The aim is a strain normal to the plane of 1.948 % for Zn4CdS5 (P3m1), within 0.200 %. The biaxial strain in the (0001) plane required is searched for with Stillinger-Weber in LAMMPS 22 Jul 2025. Calculations are available for -2, -1, +1 and +2 % only.

The search is started at -1 %, which gives 0.947 %.

So far the value is too low. -2 % is tried next, since a crystal that is stretched in a plane usually gets thinner across it. It gives 1.931 %.

The target is thus met within the tolerance after two runs.